The strain along [001] under uniaxial stress is sought at which Sn2SeS (Pmm2) has a transverse strain of 0.36 %, to within 0.04 %. The transverse strain is calculated with PBE using VASP 6.6.1. Runs can be performed at -1.5, -0.75, +0.75 and +1.5 %, and at no other setting.

Starting at +0.75 %, the calculation returns -0.17 %. It is known that a crystal that is stretched in one direction usually shrinks across it. As the value was too low, the search moved to -1.5 %, and the result was 0.37 %.

This lies within the tolerance of the target value, and the search ends here. An interpolation between runs places exactly 0.36 % at about -1.458 %.